**Search for a given ionisation energy among films with (100) faces**

The search looked for an ionisation energy of 5.609 eV, within 0.070 eV, among 11 films with (100) faces. Each candidate was calculated in turn in GPAW 26.7.0 at the PBE level. The band gap of each candidate, known from earlier calculations, was as follows.

\begin{tabular}{lrrr}
\hline
candidate & crystal structure & film & band gap (eV) \\
\hline
SrI2(100) & Pnma & 12.6 Å & 3.89 \\
AlIn4P5(100) & I-4 & 13.9 Å & 1.02 \\
HfWO4(100) & P2\_1 & 9.9 Å & 0.28 \\
Zn2CdS3(100) & I-4m2 & 7.9 Å & 1.96 \\
GeSe2(100) & Fdd2 & 12.7 Å & 1.16 \\
TiSiO4(100) & Pmn2\_1 & 8.5 Å & 2.19 \\
Bi2Se3(100) & Pnma & 11.7 Å & 1.01 \\
Cd5Te2Se3(100) & Imm2 & 4.5 Å & 1.90 \\
GaAlN2(100) & Pmn2\_1 & 7.9 Å & 2.11 \\
Cu2GeSe3(100) & Imm2 & 4.0 Å & 0.62 \\
HfGeO4(100) & Cmmm & 9.8 Å & 0.55 \\
\hline
\end{tabular}

The search was guided by a trend seen earlier for films with (100) faces: where the band gap was larger, the ionisation energy was mostly higher as well.

First, AlIn4P5(100) was taken, giving an ionisation energy of 4.394 eV. A candidate with a larger band gap was needed because the result was too low. GaAlN2(100), with 2.11 eV, gave 5.736 eV. A straight line through the last two results put the target at a band gap of about 2.01 eV. Of the remaining candidates, Zn2CdS3(100) came nearest, at 1.96 eV, and it gave 5.968 eV. The result for Zn2CdS3(100) moved away from the target, against the rule of thumb, so the band gap was not all that counted. Since the value exceeded the target, the next candidate was Cd5Te2Se3(100), with a smaller band gap of 1.90 eV. Its result was 5.609 eV. As this crystal met the target of 5.609 eV, it was taken as the result of the search.